A search over crystals that contain zirconium for a set band gap

We have 11 crystals that contain zirconium. We look for one with a band gap of 2.350 eV, within 0.060 eV. Each candidate is calculated separately with HSE06, using the unnamed plane-wave code. The structures used here come from an earlier relaxation with PBE+D3(BJ).

We start from the mean atomic mass, which is known for all candidates:

```
candidate            mean atomic mass (u)
Zr2CS2 (I4/mmm)                        52
ZrTe2 (P6_3/mmc)                      115
ZrS2 (CdI2 type)                       52
Zr2Cd2P3Cl3 (C2/m)                     61
Zr2SeS3 (P3m1)                         60
ZrSnS4 (P-3m1)                         56
Zr2TeSeS2 (P3m1)                       76
ZrTe2 (Cmce)                          115
Zr2TiSnN4Cl4 (Fmm2)                    46
ZrHf2VTe8 (P-3m1)                     127
ZrSeS (C2/m)                           67
```

Earlier results for crystals that contain zirconium show that those with a higher mean atomic mass mostly have a smaller band gap. We use this to choose the next candidate.

First we calculate ZrHf2VTe8. This gives 0.000 eV. Too low. We move to a lower mean atomic mass and choose Zr2CS2 (52 u). This gives 0.000 eV. We are too low. A crystal with a lower mean atomic mass should help. Zr2TiSnN4Cl4 has 46 u and gives 2.356 eV. The calculation for Zr2TiSnN4Cl4 gives 2.356 eV, within the tolerance. The answer is Zr2TiSnN4Cl4, found after three runs.